# Finding the strain along [0001] under uniaxial stress that gives Al5In3N8 (P3m1) a chosen density

For Al5In3N8 (P3m1), we look for the strain along [0001] under uniaxial stress at which the density comes to 4.96 g/cm³, within 0.01 g/cm³. Each run is a calculation with PBEsol in VASP 6.6.1. Calculations are available only at the following settings: 0, +1.5, +3 and +4.5 %.

The first run, at 0 %, gives 5.00 g/cm³.

The value so far is too high. Since stretching a crystal usually lowers its density, the next setting should lie on the side this indicates, so we try +1.5 %. It gives 4.96 g/cm³. The result lies within the tolerance, so no further runs are needed.